Setting the volume per atom of ZrHfO4 (P-4m2) by strain along [110] under uniaxial stress

Which strain along [110] under uniaxial stress gives ZrHfO4 (P-4m2) a volume per atom of 11.39 Å³? A deviation of up to 0.01 Å³ is accepted. The volume per atom is calculated with PBE in VASP. Runs are possible only at 0, +1.2, +2.4 and +3.6 %.

A first calculation at +2.4 % gives 11.56 Å³. Current value: too high. Because stretching a crystal usually gives it more volume, we move to +1.2 %. Result: 11.47 Å³.

A linear estimate from the last two points gives about +0.1 %. We run the closest available setting, 0 %, and get 11.38 Å³. That is within the tolerance, so no further run is needed. Total: three runs.